This record covers a search among 14 crystals that contain fluorine for a density of 3.177 g/cm³ within 0.100 g/cm³. The density of each candidate was calculated individually, using PET-MAD-S 1.6+D3(BJ) in UPET 0.3.1. Known values of the mean atomic mass for the candidates are tabulated below.

```
candidate                 mean atomic mass (u)
CdF2 (rutile)                            50.14
KAlAgF5 (Pmmm)                           33.62
IClF6 (Cm)                               34.54
Sr2SnPbF8 (P4mm)                         54.43
BaBiS2F (P4/nmm)                         85.89
BaLiTeF (P4/nmm)                         72.72
CaLiAlF6 (P-31m)                         20.89
KHF2 (I4/mcm)                            19.53
KMgF3 (cubic perovskite)                 24.08
CsKH2F4 (I422)                           31.25
AuAsF4 (Cmmm)                            57.98
NaHF2 (R-3m)                             15.50
RbK5F6 (C2/m)                            32.91
Ba2SnPbF8 (P4mm)                         62.71
```

The choice was guided by earlier results for crystals that contain fluorine, among which a higher mean atomic mass mostly went with a higher density.

The search started with IClF6, which gave 3.682 g/cm³.

The value was above the target. KMgF3 followed, with a lower mean atomic mass of 24.08 u, and yielded 3.224 g/cm³.

The result met the target of 3.177 g/cm³ within the tolerance, so this was the crystal being sought.